We want the strain normal to the plane of Mo2TeSeS2 (P3m1) to come to 1.2 %, within 0.1 %, and ask which biaxial strain in the (0001) plane achieves this. The answer comes from LDA calculations in CP2K. Only the settings -2.4, -1.2, +1.2 and +2.4 % are open to calculation, and no values in between can be tried.

We begin at +1.2 % and obtain −0.7 %.

So far the value is too low. Physics gives a clear hint here: a crystal that is stretched in a plane usually gets thinner across it. Following that hint, we move to −2.4 % and obtain 1.2 %. This meets the tolerance, and no further runs are needed.